This part concerns Fe (bcc). Using LDA calculations in GPAW 26.7.0, I search for the strain along [111] under uniaxial stress at which its volume per atom is 10.44 Å³, give or take 0.01 Å³. My runs are restricted to -2.4, -1.6, -0.8 and 0 %.

I started at 0 %, which gives 10.48 Å³. The value so far was too high. Since stretching a crystal usually gives it more volume, I moved to -1.6 %, on the side this points to, and obtained 10.39 Å³.

The linear estimate from the last two runs is about -0.71 %. At -0.8 %, the nearest setting I can use, the result is 10.44 Å³. This result lies within the tolerance, and I ended the search at this point.